At what share of Pt replaced by Cu does the lattice parameter c of LaPt5 (P6/mmm) reach 4.4336 Å, to within 0.0020 Å? This question is addressed here by calculations with PBE in VASP 6.6.1. The set of settings at which calculations were possible is limited to 0, 3.33, 6.67 and 10 %.

Calculated at 6.67 %, the value is 4.4087 Å. As the value is too low and the direction of change is not yet known, a further calculation is performed at 10 %. It gives 4.3868 Å.

A straight line through the preceding two runs meets the target at approximately 2.9 %. Since 3.33 % is the nearest setting available, the calculation is made there, giving 4.4137 Å. Although the previous step brought the value closer to the target, it did not go far enough. The next run is made further on, at 0 %, and yields 4.4349 Å. With this result inside the tolerance, the search is complete after four runs.